For GaInS3 (R32), we search for the biaxial strain in the (0001) plane that brings the band gap to 0.35 eV, allowing a deviation of 0.01 eV. All runs use vdW-DF-cx in SIESTA. These calculations start from structures that had already been relaxed with PBEsol. Only the following settings are available for runs: -0.8, 0, +0.8 and +1.6 %.

A first calculation at 0 % yields 0.41 eV. We are above the target and do not yet know in which direction the value falls, so a second run is made at +1.6 %. It yields 0.26 eV. A straight line through the last two runs reaches the target at about +0.64 %. The nearest available setting is +0.8 %, which gives 0.35 eV. We have reached the target of 0.35 eV within the tolerance, which ends the search.

The runs discussed so far are summarised below, in the sequence in which they were performed.

<table>
<tr><th>strain (%)</th><th>band gap (eV)</th></tr>
<tr><td>0</td><td>0.41</td></tr>
<tr><td>1.6</td><td>0.26</td></tr>
<tr><td>0.8</td><td>0.35</td></tr>
</table>